Using r2SCAN in VASP, we look for the biaxial strain in the (0001) plane that brings the in-plane stress of MgGaInO4 (R3m) to -5.33 GPa, within 0.50 GPa. The set of possible runs is fixed: -1.6, -0.8, +0.8 and +1.6 %.

At +1.6 %, the first value obtained is 4.46 GPa.

As more stretching needs more tensile stress, and the result so far is too high, -0.8 % is tried next. It yields -2.47 GPa.

The linear estimate based on the last two results is about -1.79 %, so the next run is at -1.6 %, the nearest available setting. It gives -5.06 GPa.

This meets the target of -5.33 GPa within the tolerance, so no further runs are needed.